## Finding the biaxial strain in the (001) plane that sets the mean nearest-neighbour distance of Ta (bcc)

Goal: find the biaxial strain in the (001) plane that gives Ta (bcc) a mean nearest-neighbour distance of 2.8655 Å, to within 0.0004 Å. Each run is a PET-MAD-S 1.6 calculation in UPET. We can only run the calculations at -0.5, 0, +0.5 and +1 %.

We start at 0 %. The result is 2.8663 Å.

Because stretching a crystal usually moves its atoms apart, a result that is too high calls for a move toward -0.5 %. That run gives 2.8641 Å.

We found no setting within the tolerance. The target of 2.8655 Å lies between the values for -0.5 % and 0 %. Of these, 0 % is closer, at 2.8663 Å. Interpolating between the two gives roughly -0.18 %.